## Selecting one of the crystals with the antifluorite structure by its band gap

The question here is which of 10 crystals with the antifluorite structure has a band gap of 2.48 eV, to within 0.10 eV. I calculated the band gap of the candidates one after another with PBEsol, using Elk. For all candidates the mean atomic mass is available beforehand. I list it in the following table.

| candidate | mean atomic mass (u) |
|---|---|
| K2Te | 68.6 |
| Si2Sn | 58.3 |
| Cd2Pt | 140.0 |
| Na2Te | 57.9 |
| Na2S | 26.0 |
| Li2O | 10.0 |
| Cd2Au | 140.6 |
| Rb2S | 67.7 |
| Fe2Ni | 56.8 |
| Li2S | 15.3 |

The choice of candidates was guided by earlier results for crystals with the antifluorite structure, in which a higher mean atomic mass was mostly accompanied by a smaller band gap.

The search opened with Cd2Au, which yielded 0.00 eV.

This is too low, so I turned to a crystal with a lower mean atomic mass: Rb2S, whose mean atomic mass is 67.7 u. It gave 1.99 eV.

Drawing a straight line through the two most recent points, I expect the target at a mean atomic mass of roughly 49.7 u. I therefore calculated Fe2Ni, whose mean atomic mass of 56.8 u is the closest left, and obtained 0.00 eV.

The result for Fe2Ni moved away from the target, contrary to the rule of thumb, so the mean atomic mass is evidently not all that matters. I continued the search nonetheless. Since the result is below the target, the next candidate was Li2O, with a lower mean atomic mass of 10.0 u. This gave 4.89 eV.

A straight line through the last two results puts the target at a mean atomic mass of about 33.1 u. Of the remaining candidates, Na2S comes closest, at 26.0 u, and it gave 2.42 eV.

The crystal thus meets the criterion, and the search was complete after five runs.